Calculations with PBEsol in SIESTA were used to determine the biaxial strain in the (0001) plane at which K2CdSe2O6 (R-3m) attains a density of 4.11 g/cm³, within 0.01 g/cm³. Only the settings -1, -0.5, 0, +0.5 and +1 % are accessible in the present set of runs.

We started at 0 %, which gives 4.14 g/cm³. At this stage the result was too high. It is known that stretching a crystal usually lowers its density, so +0.5 % was chosen next, giving 4.11 g/cm³. The result agrees with the target of 4.11 g/cm³ within the tolerance, so the search stopped here.